Our question is which of 10 crystals that contain germanium has a band gap equal to 1.35 eV, within a tolerance of 0.01 eV. We answer it by calculating one candidate at a time, with PBEsol in VASP 6.6.1.

For every candidate the mean atomic mass is already known, as listed in the following table.

```
candidate,mean atomic mass (u)
SiGe3 (Cm),61
MgGeP2 (I-42d),40
Mg2Ge (antifluorite),40
Si5Ge11 (Cm),59
PtGe (Pnma),134
YbGe2 (P6/mmm),106
Si9Ge7 (Cm),48
GeSb4Te7 (P-3m1),121
GeSb4Te4 (P-3m1),119
SiGe3 (R-3m),61
```

Among crystals that contain germanium, a higher mean atomic mass has mostly gone together with a smaller band gap in earlier results. This helps us decide which candidate to try next.

For the first run we choose Si5Ge11, and obtain 0.30 eV.

Because this is too low, the next run is for MgGeP2, a crystal with a lower mean atomic mass (40 u). It yields 1.35 eV.

This meets the target: MgGeP2 gives 1.35 eV. The search required two runs.